# Picking out one of the crystals of space group P3m1 by its longitudinal speed of sound

Goal: find a crystal among 12 crystals of space group P3m1 with a longitudinal speed of sound of 7.96 km/s ± 0.20 km/s. Each candidate gets its own PET-OMat-S run in UPET. Earlier calculations give the volume per atom of every candidate, listed below.

| candidate | volume per atom (Å³) |
|---|---|
| Ga2In2BiAs3 | 29.02 |
| Ni5Pd3Si2Ge2 | 13.06 |
| Mg2SeS | 24.96 |
| NiPtRh2 | 13.86 |
| Cu2AgRh | 13.99 |
| AlGaSbP | 25.27 |
| TiNbCrN3 | 9.78 |
| V3Al2WC2 | 12.41 |
| InCuSn | 21.86 |
| MgSiN2 | 11.10 |
| ZrHf3Nb2N6 | 11.54 |
| InCuAuSb | 21.24 |

Guide for the choice: in earlier results for crystals of space group P3m1, those with a larger volume per atom mostly have a lower longitudinal speed of sound.

Candidate 1 is InCuAuSb, with a longitudinal speed of sound of 3.35 km/s. Too low. Going to a smaller volume per atom, I picked TiNbCrN3 (9.78 Å³), which gives 7.84 km/s. This crystal fits the target of 7.96 km/s. The search ends here.